Calculations with PET-OMat-S in UPET 0.3.1 are used to find which of 11 crystals that contain palladium reaches a Young's modulus of 376.1 GPa, within 8.0 GPa. We go through the candidates one by one. Before we begin, it helps to see what is known. Earlier calculations give the following formation energies for the candidates.

```
candidate    structure  formation energy (eV/atom)
Sr2Pd3Pt          R-3m                       -0.70
ZrFePdSi2        I-4m2                       -0.68
Ga2PdPt         P4/mmm                       -0.52
AgAuPdSn            Pm                       -0.22
Pd6Pt2SiGe7         Cm                       -0.47
MnFe2Ni6Pd3       Pmm2                       -0.09
MnCo2Ni4Pd       P-4m2                        0.01
Pd2Ir7           P-31m                        0.08
FePd4Pt3        I4/mmm                       -0.09
CoPdPtW           Pmmm                        0.03
CoPdB2          P2_1/m                       -0.11
```

Earlier results for crystals that contain palladium show that those with a higher formation energy mostly have a higher Young's modulus. We use this to guide the choice.

We begin with CoPdB2. Its Young's modulus comes out as 205.5 GPa. We are below the target, so the next crystal should have a higher formation energy. Pd2Ir7 fits, with 0.08 eV/atom, and gives 372.5 GPa. We are now within the tolerance, so this is the crystal the search was meant to find.